We go through 12 crystals that contain scandium one at a time, computing the band gap with PBE0 in Quantum ESPRESSO 7.5, until one lands within 0.200 eV of 3.606 eV. The structures come from an earlier relaxation with r2SCAN, a different method from the one used here. For guidance we list the known mean atomic mass of each candidate:

\begin{tabular}{lrr}
\hline
candidate & structure & mean atomic mass (u) \\
\hline
Sc5Al3N8 & P-6m2 & 26.11 \\
NaSc2FeO6 & R-3 & 26.47 \\
LaScB2O6 & R-3 & 30.15 \\
ScAl2B5P8 & Cm & 25.05 \\
MgScS2I & I-4m2 & 52.06 \\
CsNa2ScF6 & I4/m & 33.78 \\
ScAl2B5N8 & Cm & 16.56 \\
LaScAl2O6 & P-3m1 & 33.38 \\
Sc5Al3N8 & P3m1 & 26.11 \\
LaScB2S6 & R-3 & 39.78 \\
YScO3 & R3c & 36.37 \\
CsRb2ScF6 & I4/m & 46.28 \\
\hline
\end{tabular}

For crystals that contain scandium, earlier results link a higher mean atomic mass to a larger band gap in most cases. That guides which candidate comes next.

The calculation for YScO3, our first pick, gives 6.981 eV. That is too high, so we move to a crystal with a lower mean atomic mass: ScAl2B5P8, at 25.05 u. It gives 1.773 eV. The linear estimate from the last two results points to a mean atomic mass near 29.03 u. The closest remaining candidate is LaScB2O6, at 30.15 u. Result: 7.500 eV. Linear estimate: a mean atomic mass of about 26.68 u. Nearest remaining candidate: NaSc2FeO6 (26.47 u). Result: 3.540 eV. The result meets the target of 3.606 eV, so this crystal is the answer.